The question: at which biaxial strain in the (001) plane does the volume per atom of ZrO2 (P4_2/nmc) reach 11.08 Å³, within 0.03 Å³? We answer it with PBEsol calculations in Quantum ESPRESSO. Runs are possible only at 0, +1.2, +2.4 and +3.6 %.

The search begins at +2.4 %, where the value is 11.53 Å³. The current result is too high. We know that stretching a crystal usually gives it more volume. So we move to +1.2 %. The result there is 11.31 Å³. The linear estimate from the last two runs is about -0.1 %. We take 0 %, the closest available setting. The result is 11.09 Å³. The tolerance is met, and no further run is needed.